Suppose we need the mean nearest-neighbour distance of FeCo (CsCl type) to be 2.4362 Å, within 0.0009 Å. Calculations with EAM in LAMMPS tell us which biaxial strain in the (110) plane achieves this. Calculations are available only at the following settings: 0, +1.5, +3 and +4.5 %.

The search opens with a run at 0 %, which gives 2.4540 Å. Starting at the limit of the range, the first run gave too high a value. The remaining settings all lie on one side of it. Of these, +3 % comes next. Its run gives 2.4423 Å. The last two runs, joined by a straight line, suggest about +4.6 %. We therefore try +4.5 %, the nearest available setting, which gives 2.4363 Å. Since this agrees with 2.4362 Å within the tolerance, the search is complete after three runs.